The aim is to determine the thickness of a film with (010) faces for which AlGa3As3P (Cm) attains an ionisation energy of 5.124 eV, within a tolerance of 0.020 eV. The calculations are carried out in Quantum ESPRESSO 7.5 with PBEsol. Calculations are available only at the following settings: 4, 6, 7.9 and 9.9 Å.

The initial setting is 6 Å, and the corresponding result is 5.187 eV. The value is too high, and one run alone does not indicate how the setting should change. A second calculation at 9.9 Å yields 5.114 eV. This lies within the tolerance around the target of 5.124 eV, and the search ends after two runs.